Target: a mean nearest-neighbour distance of 2.5201 Å, tolerance 0.0400 Å, among 14 crystals of three elements. The calculations use PBE+D3(BJ) in GPAW and treat one candidate at a time.

Already known for each candidate is the mean atomic mass, listed here:

```
candidate  structure  mean atomic mass (u)
Ga3Sb2As        Imm2                  87.9
Bi2SbSe3        P3m1                 129.4
Sb2Te2Se         R3m                 115.5
Al2PN           Amm2                  24.7
WMoTe4        P2_1/m                 131.7
MoAsBr           R3m                  83.6
ZrHfS4          P2/m                  66.3
MgZnO2          Pmma                  30.4
TiTeSe           R3m                  84.8
Mo2SeS3           Pm                  61.2
Al3As2P        I-4m2                  43.6
In2SbAs         P3m1                 106.6
Ta2WS6            Cm                  82.0
Mg2Sb2Te5      P-3m1                 103.3
```

Earlier results on crystals of three elements guide the selection. Where the mean atomic mass is higher, the mean nearest-neighbour distance is mostly larger as well.

The candidate Al3As2P goes first and gives 2.4149 Å.

The result stays under the target. The next candidate, Mo2SeS3, has a higher mean atomic mass (61.2 u) and gives 2.4174 Å.

The value is too low. Next comes ZrHfS4, with a higher mean atomic mass of 66.3 u, and it gives 2.5428 Å.

The result matches the target of 2.5201 Å within the tolerance. This is the crystal the search looks for.